Among 12 crystals of space group Immm that contain carbon, a crystal with a mean nearest-neighbour distance of 2.1180 Å (tolerance 0.0060 Å) is sought. Each candidate is calculated separately with PET-OMat-S in UPET.

The mean atomic mass of each candidate is already known and is listed below.

| candidate | mean atomic mass (u) |
|---|---|
| Hf4TiC5 | 82 |
| ZrTa2C3 | 82 |
| Hf3C2N | 96 |
| HfV2C3 | 53 |
| HfTi2C3 | 52 |
| Ta3Nb2C5 | 79 |
| Sc3RuC4 | 35 |
| Nb2CrCN2 | 46 |
| Ta6NbC7 | 90 |
| TaNb2CN2 | 68 |
| Nb3CN2 | 53 |
| Ta2VC3 | 75 |

Selection rule, valid for crystals of space group Immm that contain carbon: a higher mean atomic mass mostly indicates a larger mean nearest-neighbour distance, according to earlier results.

The first candidate is ZrTa2C3. Its mean nearest-neighbour distance is 2.2516 Å. To lower the result, HfV2C3 is chosen, whose mean atomic mass is lower (53 u). Its value is 2.1217 Å. The result agrees with the target of 2.1180 Å within the tolerance. This crystal is therefore the one sought, found after two runs.